Among 13 crystals that contain tantalum, we look for one with a longitudinal speed of sound of 3.351 km/s, within 0.100 km/s, calculating each candidate separately with PET-OMat-S in UPET 0.3.1.

Earlier calculations give the volume per atom for every candidate, as shown in the table.

| candidate | structure | volume per atom (Å³) |
|---|---|---|
| Ta3Te5Se | Cm | 25.60 |
| ZrHfTaNbO8 | Cmm2 | 12.63 |
| TaNb2WMo | Amm2 | 17.25 |
| Ta2GaC | R3m | 14.43 |
| TaW2Mo | Cmm2 | 16.52 |
| Ta2VO6 | Cmmm | 11.98 |
| ZrTa2Nb2WN6 | P-6 | 11.77 |
| TaNb3As2N2 | Pmm2 | 14.41 |
| Ti2TaW5 | I4/mmm | 16.31 |
| TaNb3P3N | Pm | 14.90 |
| TaSi4C5 | R3m | 11.24 |
| Ta2V3CN4 | Amm2 | 9.72 |
| Ta2W3CN4 | P-6m2 | 10.72 |

Earlier results indicate that, for crystals that contain tantalum, the longitudinal speed of sound is mostly lower where the volume per atom is larger. The choice of candidates follows this pattern. We start with ZrHfTaNbO8, which gives 6.455 km/s. To bring the value down, the search moves to a larger volume per atom. With 25.60 Å³, Ta3Te5Se is chosen, and it gives 3.388 km/s. The result is close enough to 3.351 km/s, so this crystal is the one the search was looking for.